The aim is to find, among 8 sheets that contain bromine, one with a minimum direct gap of 2.89 eV, within a tolerance of 0.06 eV. The calculations use r2SCAN+D3(BJ) in the unnamed plane-wave code and are done one candidate at a time.

The table below lists the mean nearest-neighbour distance of each candidate, taken from earlier calculations.

| candidate | form | mean nearest-neighbour distance (Å) |
|---|---|---|
| BiBrO | 3 layers | 2.61 |
| Nb2SeS3Br4 | 2 layers | 2.43 |
| CdBr2 | 2 layers | 2.78 |
| NbBr2O | single layer | 2.22 |
| IrBr3 | 2 layers | 2.49 |
| Ti4BrN4Cl3 | single layer | 2.16 |
| TiPBr | single layer | 2.49 |
| AuBr | 3 layers | 2.48 |

We rely on a trend seen in earlier results for sheets that contain bromine. Those with a larger mean nearest-neighbour distance mostly have a larger minimum direct gap. For the first candidate, TiPBr, the minimum direct gap comes out as 1.61 eV. The value lies below the target. The next candidate, CdBr2, has a larger mean nearest-neighbour distance of 2.78 Å and yields 3.75 eV. From a linear estimate based on the last two results, the target should lie at a mean nearest-neighbour distance of roughly 2.66 Å. We take BiBrO, whose mean nearest-neighbour distance of 2.61 Å is nearest, and get 2.93 eV. That matches the target of 2.89 eV, so this crystal is the one sought.